Suppose we need the minimum direct gap of Na5BrCl4 (R-3m) to be 4.178 eV, to within 0.010 eV. At which biaxial strain in the (11-20) plane does that happen? Calculations with PBEsol in Quantum ESPRESSO can tell us. Before you choose, check which settings are available. The calculations exist only for -1.2, 0, +1.2 and +2.4 %.

At 0 %, the first run comes out at 4.138 eV. Too low so far. One run is not enough to tell the direction, so the next calculation is at +1.2 %, giving 4.033 eV. That moved away from the target. We therefore switch to the other side and try -1.2 %, which gives 4.175 eV. We are now within the tolerance, which ends the search after three runs.